# A target transverse speed of sound among crystals that contain hydrogen

The target is a transverse speed of sound of 2.43 km/s, with a tolerance of 0.10 km/s. There are 14 crystals that contain hydrogen to choose from. Each transverse speed of sound comes from a SevenNet-0 calculation in SevenNet.

The mean atomic masses of all candidates are known in advance. They are shown below.

```json
[
  {"candidate": "CsKHfH6O6", "structure": "R3", "mean atomic mass (u)": 30},
  {"candidate": "Al3GaH12", "structure": "R-3m", "mean atomic mass (u)": 10},
  {"candidate": "NaMn2HO5", "structure": "Cm", "mean atomic mass (u)": 24},
  {"candidate": "K2ZnH4", "structure": "I4/mmm", "mean atomic mass (u)": 21},
  {"candidate": "Mg3CdH8", "structure": "Cmmm", "mean atomic mass (u)": 16},
  {"candidate": "MgAs2H4O8", "structure": "P-1", "mean atomic mass (u)": 20},
  {"candidate": "CsRb3H2Br2", "structure": "I4/mmm", "mean atomic mass (u)": 69},
  {"candidate": "SrAs2H4O8", "structure": "P-1", "mean atomic mass (u)": 25},
  {"candidate": "AlHO2", "structure": "Pnma", "mean atomic mass (u)": 15},
  {"candidate": "Mg3CdH6F2", "structure": "Amm2", "mean atomic mass (u)": 19},
  {"candidate": "ScHO2", "structure": "Pnma", "mean atomic mass (u)": 19},
  {"candidate": "MnHI", "structure": "P6_3/mmc", "mean atomic mass (u)": 61},
  {"candidate": "BaAlGaH2O3", "structure": "P-62c", "mean atomic mass (u)": 36},
  {"candidate": "AgHF2", "structure": "R-3m", "mean atomic mass (u)": 37}
]
```

For crystals that contain hydrogen, earlier data link mean atomic mass and transverse speed of sound in opposite directions. A higher mean atomic mass mostly comes with a lower transverse speed of sound. The search follows this link.

1. The first crystal tried is Mg3CdH8, with a transverse speed of sound of 2.58 km/s.
2. The result is above the target. The next candidate should have a higher mean atomic mass. That is Mg3CdH6F2, at 19 u, which gives 2.94 km/s.
3. This goes against the rule of thumb. Mg3CdH6F2 moved the result away from the target. Factors other than the mean atomic mass play a part. Since the result exceeds the target, the search turns to SrAs2H4O8, whose mean atomic mass is higher, at 25 u. Its result is 2.39 km/s.

This crystal reaches 2.43 km/s within the tolerance. The search stops here.